The goal is the pressure at which InCu2Ag (F-43m) has a mean nearest-neighbour distance of 2.660 Å, to within 0.002 Å. Runs use WC in SIESTA 5.4.2. Only the settings 0, 2, 4, 6 and 8 GPa are available for runs.

Starting at 0 GPa, the result is 2.711 Å. Pressure usually brings the atoms closer together. With the value so far too high, the search continues at 4 GPa, which yields 2.684 Å. A linear estimate from the last two points puts the target near 7.6 GPa. We run at 8 GPa, the closest setting, and get 2.661 Å. This matches the target of 2.660 Å within tolerance. The search stops after three runs.

The table below lists all runs described above, in the order in which they were made.

| pressure (GPa) | mean nearest-neighbour distance (Å) |
|---|---|
| 0 | 2.711 |
| 4 | 2.684 |
| 8 | 2.661 |